At which biaxial strain in the (0001) plane does the band gap of Al2AsP (R3m) reach 1.239 eV, within 0.008 eV? Calculations with LDA in CP2K 2026.2 answer the question. Calculations are available only at -1, -0.5, 0, +0.5 and +1 %.

At 0 %, the first calculation gives 1.331 eV. As the value exceeds the target and the direction is not yet known, the next run is at -1 %. It gives 1.237 eV. The result is within the tolerance, and with that the search is complete after two runs.